# Selecting one of the crystals of two elements by its volume per atom

Among 10 crystals of two elements, we look for one with a volume per atom of 27.7 Å³ within 0.4 Å³. The volume per atom is calculated for one candidate at a time with PBEsol+D3(BJ) in VASP. The table gives the known mean atomic mass for every candidate.

```
candidate    structure  mean atomic mass (u)
GaAs       zinc blende                  72.3
SiGe7             Pmm2                  67.1
SiO2            rutile                  20.0
GeC               P3m1                  42.3
ZnS           wurtzite                  48.7
BaF2          fluorite                  58.4
MgCl2        CdI2 type                  31.7
CdSe          wurtzite                  95.7
SiO2               I-4                  20.0
AlP        zinc blende                  29.0
```

Earlier results are available for crystals of two elements. They show that the volume per atom mostly rises with the mean atomic mass, so a higher mean atomic mass points to a larger volume per atom. This guides the selection.

The first calculation, for ZnS, gives 18.7 Å³.

The result is below the target. A higher mean atomic mass is chosen next: CdSe, with 95.7 u, which gives 27.4 Å³.

This crystal is the one that was sought. Its value matches the target of 27.7 Å³ within the tolerance.